# Matching a wanted band gap among crystals of space group Amm2

Which of 8 crystals of space group Amm2 has a band gap of 3.5 eV, to within 0.1 eV? We calculate the band gap with vdW-DF-cx in SIESTA 5.4.2, one candidate at a time.

Below is the formation energy of each candidate, taken from earlier calculations.

| candidate | formation energy (eV/atom) |
|---|---|
| ZnSiO3 | −2.267 |
| HfPN3 | −1.083 |
| BaHf2PbO6 | −3.299 |
| ZnSnO3 | −1.404 |
| ZnGeO3 | −1.619 |
| In4Sb3P | −0.060 |
| TaSbS5 | −0.354 |
| BaSrHf2O6 | −3.746 |

We let earlier results for crystals of space group Amm2 guide the choice. In those, a higher formation energy mostly came with a smaller band gap.

The search opens with In4Sb3P. Its band gap is 0.0 eV. Since we are below the target, we choose a crystal with a lower formation energy. BaHf2PbO6, at −3.299 eV/atom, gives 3.5 eV. This is the crystal we were looking for, and the search ends here after two runs.